# Pressure as a control parameter for the lattice parameter b of HfTiNb2O8 (Pm)

At which pressure does the lattice parameter b of HfTiNb2O8 (Pm) reach 3.011 Å, within 0.001 Å? This section answers the question with PBEsol calculations in VASP. Calculations are available only at 0, 2, 4 and 8 GPa.

A first calculation at 0 GPa yields 3.023 Å. It is known that pressure usually shortens the lattice parameters. Given a result that is too high, the search continued with 2 GPa, which gave 3.017 Å. From a linear estimate through the last two points, the target lies at about 4.0 GPa. The next run therefore uses 4 GPa and gives 3.010 Å. The result is close enough to 3.011 Å to lie within the tolerance, so the search stops here.